### The lattice parameter a of PbTe (rock salt) as a function of share of Te replaced by S

This exercise finds the share of Te replaced by S giving PbTe (rock salt) a lattice parameter a of 6.58 Å, within 0.03 Å. All runs are SevenNet-l3i5 calculations in SevenNet 0.13.0. The calculations can be set up for the following settings and no others: 0, 25, 50, 75 and 100 %.

The first run, at 75 %, gives 6.16 Å. Too low, but a single point does not tell the direction. The second run, at 50 %, gives 6.32 Å.

Fitting a straight line to the last two results puts the target near 9 %. The run at 0 %, the nearest setting, gives 6.57 Å. The value is close enough to the target, so the search ends after three runs.

For reference, the runs described so far appear below in the order they were made.

```
share replaced (%)  a (Å)
75                   6.16
50                   6.32
0                    6.57
```